Calculations with PBE in the unnamed code are used to locate the pressure at which Na5LiS6 (Amm2) has a lattice parameter c of 7.471 Å, within 0.009 Å. Calculations are available only at 0, 0.5, 1 and 2 GPa.

The initial run is made at 1 GPa and gives 7.430 Å. It is known that pressure usually shortens the lattice parameters. Given a result that is too low, the search continued with 0.5 GPa, which gave 7.476 Å.

At 0.5 GPa, the value is 7.476 Å, within the tolerance of the target. This completes the search after two runs. By interpolation between the runs, the setting for exactly 7.471 Å is about 0.554 GPa.